# Search for the pressure that yields a specified lattice parameter c in FeNiSn2 (P6/mmm)

The pressure at which the lattice parameter c of FeNiSn2 (P6/mmm) reaches 8.552 Å, within 0.010 Å, is determined from calculations with PBEsol in VASP. Runs can be carried out at 0, 3, 6 and 12 GPa and at no other settings.

The initial run is performed at 0 GPa and gives 8.619 Å. It is known that pressure usually shortens the lattice parameters. With the value so far too high, 6 GPa was therefore calculated next, giving 8.487 Å.

The straight line through the two latest values crosses the target at roughly 3.0 GPa. Accordingly, 3 GPa is chosen as the nearest available setting, and 8.549 Å is obtained. Since the deviation from 8.552 Å is within the tolerance, this setting was accepted and the search was terminated after three runs.